### Dependence of the density of ZnCoPb2S4 (P4/mmm) on pressure

For ZnCoPb2S4 (P4/mmm), the pressure was sought at which the density equalled 5.539 g/cm³ to within 0.020 g/cm³. The density was calculated with PET-OMat-S using UPET. Runs were possible only at the following settings: 0, 1, 2 and 3 GPa.

At 0 GPa, the initial calculation yielded 5.411 g/cm³. The current value was too low, and because pressure raises the density, the search turned to the side this implied. At 1 GPa the result was 5.548 g/cm³. As this was within the tolerance, the search stopped at that point. Interpolation between the runs indicated that exactly 5.539 g/cm³ would be reached at about 0.93 GPa.